The task is to determine at which thickness of a film with (001) faces the minimum direct gap of NaF (rock salt) comes to 5.96 eV within 0.01 eV. Each run is an LDA calculation in GPAW. Runs are available only at 4.5, 6.8, 9 and 11.3 Å, and no intermediate settings may be used.

Our first run is made at 6.8 Å, and it gives 5.88 eV.
That lies too low, but with only one result we cannot yet tell which way to move. A second run at 9 Å gives 5.93 eV.
We are closer but not yet there, so we continue in the same direction to 11.3 Å, where we find 5.96 eV.
This falls within the tolerance, and with it the search ends after three runs in all.

The following table brings the runs together in the order in which they were made, so the steps of the exercise can be followed at a glance.

```
thickness (Å)  minimum direct gap (eV)
6.8                               5.88
9                                 5.93
11.3                              5.96
```